A target volume per atom among crystals that contain palladium

We now seek, among 13 crystals that contain palladium, a crystal with a volume per atom of 13.327 Å³, allowing 0.200 Å³. The volume per atom is obtained with SevenNet-0 in SevenNet for one candidate after another. For every candidate the mean atomic mass is already known, and the table below lists it.

<table>
<tr><th>candidate</th><th>structure</th><th>mean atomic mass (u)</th></tr>
<tr><td>CoPd</td><td>P4/mmm</td><td>82.7</td></tr>
<tr><td>PdPt3</td><td>Cu3Au type</td><td>172.9</td></tr>
<tr><td>Fe2CoPd</td><td>P-6m2</td><td>69.3</td></tr>
<tr><td>Co2NiPd</td><td>Pmmm</td><td>70.7</td></tr>
<tr><td>In2Ni3Pd</td><td>I4mm</td><td>85.4</td></tr>
<tr><td>NdPd2Si2</td><td>I4/mmm</td><td>82.7</td></tr>
<tr><td>Co2Ni3Pd3Ge8</td><td>Pm</td><td>74.6</td></tr>
<tr><td>In2CuAg4Pd</td><td>Pmm2</td><td>103.9</td></tr>
<tr><td>Fe2Co3Pd3</td><td>R-3m</td><td>76.0</td></tr>
<tr><td>Pd8SiPb3</td><td>P-6m2</td><td>125.1</td></tr>
<tr><td>Hf3Pd2Si3</td><td>Cmcm</td><td>104.1</td></tr>
<tr><td>In4Co6AgPd</td><td>Pmm2</td><td>85.6</td></tr>
<tr><td>Mn2PdPt</td><td>Pmmm</td><td>102.8</td></tr>
</table>

Earlier results for crystals that contain palladium show that those with a higher mean atomic mass mostly have a larger volume per atom. This guides the choice of the next candidate.

First we calculate In2Ni3Pd, which gives 15.698 Å³. To bring the value down, we move to a lower mean atomic mass and take Fe2CoPd, at 69.3 u. The calculation gives 13.349 Å³. This crystal is therefore the one we were looking for.